## Search among point defects in crystals that contain gallium for a given change in volume per atom

The aim was to find which of 13 point defects in crystals that contain gallium had a change in volume per atom of -0.80 %, within 0.10 %. The change in volume per atom was calculated with PBE+D3(BJ) in the unnamed code, one candidate at a time. Before the search, the distance to the site's neighbours of each candidate was known from earlier calculations. The values were these.

```
candidate    crystal structure                                                              defect  mean distance to neighbours (Å)
Ga4TeSe2S                 P3m1                                           I-doped, cell of 32 atoms                             2.81
Ga4TeSe3                  P3m1                                           S-doped, cell of 32 atoms                             2.40
GaIn3Se4                  P3m1                                          Br-doped, cell of 32 atoms                             2.82
Ga8Se7S                     Cm                                          Ge-doped, cell of 32 atoms                             2.50
Ga3InSe3S                 P3m1  Cd-doped, +2% biaxial strain in the (0001) plane, cell of 32 atoms                             2.61
GaIn3Te2Se2               P3m1                                                            8.33% Si                             2.57
Ga3InS4                   P3m1                                          Zn-doped, cell of 32 atoms                             2.36
Ga2In2Se3S                P3m1                                           P-doped, cell of 32 atoms                             2.38
Al3Ga5Se8                 P3m1                                          Cd-doped, cell of 64 atoms                             2.61
Ga3TlGe4Te4                 Cm                                          Sn-doped, cell of 24 atoms                             2.80
GaIn2Se3                    P1                                          Ge-doped, cell of 36 atoms                             2.60
Ga3InSeS3                 P3m1                                           P-doped, cell of 32 atoms                             2.31
GaInTeSe                   R3m                                                              25% Si                             2.65
```

The choice of candidates followed earlier results for point defects in crystals that contain gallium, in which a larger distance to the site's neighbours mostly came with a larger change in volume per atom.

Calculation began with P-doped Ga2In2Se3S, whose change in volume per atom came out at -1.25 %. The value lay below the target. S-doped Ga4TeSe3, with a larger distance to the site's neighbours of 2.40 Å, was calculated next and gave -0.71 %. This was the crystal that had been looked for, and the search ended.